The aim is to find the share of In replaced by B that gives InN (wurtzite) a lattice parameter c of 5.04 Å, within 0.08 Å. This is worked out with a series of calculations using PBEsol in VASP. Only 0, 33.3, 66.7, 83.3 and 100 % are available as settings for the runs.

The first run, at 83.3 %, gives 4.41 Å. The value is below the target, and it is not yet clear which way the setting should change. At 66.7 % the result is 4.54 Å.

A linear estimate from the last two runs points to about 3 %. The nearest setting we can use is 0 %, and it gives 5.72 Å. Drawing a straight line through the last two results puts the target near 38 %. We take 33.3 %, the closest setting on offer, and get 5.00 Å. That is within the tolerance, so the search ends here after four runs.